## Search of crystals that contain silicon for a set value of density

Among 13 crystals that contain silicon, one with a density of 4.5 g/cm³ is wanted, to within 0.2 g/cm³. The density is obtained for each candidate in turn with PET-OMat-S, using UPET.

The mean atomic mass of each candidate is already known and is listed below.

| candidate | structure | mean atomic mass (u) |
|---|---|---|
| Pt4Si3Ge | R3m | 117.15 |
| ZrSiTe | P4/nmm | 82.30 |
| VPdSiGe | Pm | 64.52 |
| Si3Sn | P2_1/m | 50.74 |
| Si5C2 | Imma | 23.49 |
| SiC3 | R3m | 16.03 |
| Co6Ni2SiGe3 | P3m1 | 59.75 |
| Ti6Si2C | P-62m | 39.49 |
| Nb5WSi4 | P4/mmm | 76.07 |
| V4Co4Si3Sn | P-43m | 53.54 |
| GeSiC2 | R3m | 31.18 |
| TiTaRu2Si4 | P2/m | 67.91 |
| Zr2HfSiO8 | I-42m | 43.08 |

In earlier results for crystals that contain silicon, a higher density was mostly found where the mean atomic mass was higher. This relation, limited to crystals that contain silicon, is used to select candidates.

The first calculation, for SiC3, yields 3.2 g/cm³.

This is too low, so the next candidate has a higher mean atomic mass: GeSiC2, with 31.18 u. It gives 4.6 g/cm³.

This crystal matches the target within the tolerance and is the one sought.